## Setting the maximum zone-centre phonon frequency without LO shift of AlBN2 (P3m1) by biaxial strain in the (0001) plane

The task is to determine the biaxial strain in the (0001) plane that brings the maximum zone-centre phonon frequency without LO shift of AlBN2 (P3m1) to 1162.02 cm⁻¹ within 2.00 cm⁻¹. All runs use PBE in VASP. Only the settings -4.5, -3, -1.5 and 0 % can be run.

A first calculation at 0 % returns 1124.81 cm⁻¹. Result of the first run, made at an extreme setting: too low. This leaves settings on one side only. -1.5 % is run next and gives 1135.73 cm⁻¹. The last two runs, joined by a straight line, give an estimate of about -5.1 %. The next run is at -4.5 %, the nearest setting available, and gives 1162.08 cm⁻¹. This satisfies the tolerance, so no further runs are needed. Total: three runs.

The runs are summarized below in the sequence in which they were carried out.

| strain (%) | max. phonon at Γ, no LO shift (cm⁻¹) |
|---|---|
| 0 | 1124.81 |
| -1.5 | 1135.73 |
| -4.5 | 1162.08 |